# Search over strain along [110] under uniaxial stress for a wanted uniaxial stress of BN (zinc blende)

At which strain along [110] under uniaxial stress does the uniaxial stress of BN (zinc blende) come to -19.20 GPa, within 3.00 GPa? Calculations with PET-OMat-S, run in UPET, are used to settle this. No runs can be made between the listed settings, which are -3, -1.5, +1.5 and +3 %.

The first run, at +3 %, gives 22.95 GPa. The value obtained so far is too high. Because more stretching needs more tensile stress, the search moves to +1.5 %, which gives 11.55 GPa. Following a straight line through the previous two runs, the target should lie near -2.5 %. The nearest setting that can be used is -3 %, and it yields -28.80 GPa. A straight line through the last two runs reaches the target at about -1.9 %. The nearest available setting is -1.5 %, which gives -13.83 GPa. The search ends without a setting that satisfies the tolerance. Its best result comes from -1.5 %, at -13.83 GPa. Since the target of -19.20 GPa falls between the values for the adjacent settings -3 % and -1.5 %, a linear estimate between them puts the matching setting near -2.0 %.